The aim is to identify the biaxial strain in the (100) plane for which Cs2AgSbI6 (P4/mmm) exhibits a density of 4.712 g/cm³ within 0.010 g/cm³. The calculations employ PBEsol as implemented in ABINIT. The set of settings at which runs were possible comprises 0, +1.2, +2.4 and +3.6 % and no others.

An initial calculation at 0 % yields 4.966 g/cm³. The value obtained so far is too high. Since stretching a crystal usually lowers its density, the next run used +1.2 %, which gave 4.881 g/cm³. A linear estimate from the last two runs gives about +3.6 %. The nearest setting that can be used is +3.6 %, yielding 4.707 g/cm³. The result agrees with the target of 4.712 g/cm³ within the tolerance, which concludes the search.